Target: a band gap of 1.858 eV for InS (P6_3/mmc), tolerance 0.040 eV. Variable: number of layers. Calculations: optB86b-vdW in VASP. Before these calculations, all structures had been relaxed with PBE+D3(BJ). Runs are available only at the following settings: 1, 2, 3 and 4 layers.

Run 1 at 4 layers: 1.050 eV. First run at an extreme setting: value too low. Remaining settings are all on one side. Next run: 3 layers, result 1.172 eV. The step was too small. Going further, to 1 layer, gives 1.873 eV. The target of 1.858 eV is met within tolerance, and the search stops here.